The task here is to find, among 13 lead-doped crystals, a crystal whose substitution energy is 6.300 eV within 0.300 eV. Each candidate is calculated in turn with r2SCAN in the unnamed code.

Earlier calculations provide the distance to the site's neighbours of every candidate. These values are collected in the following table.

| candidate | crystal structure | defect | mean distance to neighbours (Å) |
|---|---|---|---|
| Ba5Ga5Sn | P-6m2 | Pb-doped, cell of 44 atoms | 3.542 |
| Al3Ni2 | P-3m1 | Pb-doped, cell of 30 atoms | 2.785 |
| CoSn2 | I4/mcm | Pb-doped, cell of 24 atoms | 3.171 |
| TaNO | C2/m | Pb-doped, cell of 48 atoms | 2.266 |
| Ti3In | P6_3/mmc | Pb-doped, cell of 24 atoms | 2.967 |
| NbWMo | P3m1 | Pb-doped, cell of 27 atoms | 2.846 |
| TaNb2C3 | Immm | Pb-doped, +2% biaxial strain in the (001) plane, cell of 30 atoms | 2.352 |
| Ti4O5 | I4/m | Pb-doped, cell of 36 atoms | 2.405 |
| NbAu3Te4 | P-43m | Pb-doped, cell of 32 atoms | 3.054 |
| TaVC2 | R-3m | Pb-doped, cell of 28 atoms | 2.331 |
| Y3In2N5 | R-3m | Pb-doped, cell of 30 atoms | 2.499 |
| NaLiAg2Cl4 | Pmm2 | Pb-doped, cell of 32 atoms | 2.996 |
| LaYAl2O6 | R32 | Pb-doped, cell of 40 atoms | 2.221 |

Earlier results for lead-doped crystals show that those with a larger distance to the site's neighbours mostly have a lower substitution energy. We use this to guide the choice among the candidates. For Pb-doped Y3In2N5, the first candidate, the calculation yields 2.377 eV. Since the value is too low, we choose Pb-doped LaYAl2O6, which has a smaller distance to the site's neighbours of 2.221 Å. The calculation yields 9.311 eV. A linear estimate based on the last two points places the target at a distance to the site's neighbours of roughly 2.342 Å. We therefore calculate Pb-doped TaNb2C3, whose distance to the site's neighbours of 2.352 Å is closest, and obtain 7.583 eV. A straight line through the last two results puts the target at a distance to the site's neighbours of about 2.449 Å. Of the candidates left, Pb-doped Ti4O5 comes nearest, at 2.405 Å, and it gives 6.393 eV. This crystal therefore meets the target of 6.300 eV within the tolerance, and the search ends after four runs.